# Finding the pressure at which As2Se3 (C2/m) reaches a target minimum direct gap

We want a minimum direct gap of 0.50 eV for As2Se3 (C2/m), within 0.01 eV. The setting to change is the pressure. All runs are PBEsol+D3 calculations in GPAW. The atomic positions and cells had been relaxed with HSE06+D3 before these runs. We can only run the calculation at 0, 1.5, 3 and 4.5 GPa. No other settings are available.

We begin with 1.5 GPa and obtain 0.54 eV. This is too high. One run does not show which way to go, so we try 3 GPa. It gives 0.50 eV. This meets the target. The search is over after two runs.